Using LDA in VASP, we calculate the minimum direct gap of 9 crystals of space group Pmm2 one at a time until one lies within 0.080 eV of 1.811 eV. These calculations start from structures relaxed with PBE.

The mean atomic mass of every candidate is already known and is listed below.

```
candidate	mean atomic mass (u)
TiSnPb2O6	68
Sr2ZrTiO6	41
ZrWO5	51
LiTi2AlO6	23
ScIn5N6	59
Ca2ZrTiO6	32
Ba2ZrTiO6	51
SnHClO	43
CaZr2SnO6	44
```

Within crystals of space group Pmm2, earlier results show that the minimum direct gap is mostly smaller when the mean atomic mass is higher. Candidates are chosen with this in mind.

For Ca2ZrTiO6, the first candidate, the calculation gives 3.069 eV. We need a lower value and therefore a higher mean atomic mass. The next candidate, ZrWO5 (51 u), yields 1.787 eV. The target is met by ZrWO5, with 1.787 eV. This took two runs.